The question addressed is at which biaxial strain in its plane the film height of MoS2 (single layer) comes to 3.19 Å, within 0.01 Å. It is answered with PBE calculations in CP2K. Calculations can be carried out at -2.4, -1.2, 0, +1.2 and +2.4 % and at no other settings.

At 0 %, a value of 3.14 Å is obtained in the first run. The value lies below the target. To establish the direction, a further run is made at -2.4 %, which gives 3.19 Å. The tolerance is met, and the search is concluded after two runs.